Question: which of 12 crystals with the Heusler structure has a lattice parameter a of 6.0424 Å, within 0.0300 Å? The lattice parameter a is calculated for one candidate at a time with PBE in CP2K.

For guidance, the table gives the already known mean atomic mass of every candidate.

| candidate | mean atomic mass (u) |
|---|---|
| LiInAg2 | 84.38 |
| LiTa2Mo | 116.20 |
| TaAlFe2 | 79.91 |
| Li2SnPb | 84.95 |
| TiNi2Ag | 68.28 |
| Ti2FeCo | 52.63 |
| AlGaNi2 | 53.52 |
| FeRu2Sn | 94.17 |
| LiIn2Pd | 85.75 |
| TaAlOs2 | 147.10 |
| Al2CoCu | 44.11 |
| TaZn2Ru | 103.19 |

Within crystals with the Heusler structure, the mean atomic mass and the lattice parameter a have tended to rise together: those with a higher mean atomic mass mostly have a larger lattice parameter a. This informs the choice.

First up is LiIn2Pd, at 6.6680 Å. The value is above target. A lower mean atomic mass should help, so Al2CoCu (mean atomic mass 44.11 u) was run next and gives 5.8337 Å. The next choice follows a straight line through the last two results, which reaches the target at a mean atomic mass near 54.53 u. Nearest remaining is AlGaNi2 (53.52 u), with 5.8177 Å. AlGaNi2 goes against the rule of thumb, showing that mean atomic mass does not fully determine the result. Further candidates follow. Next, TiNi2Ag, picked for its higher mean atomic mass of 68.28 u because the last value was too low. It returns 6.0299 Å. Target of 6.0424 Å met. This crystal is the one the search was after.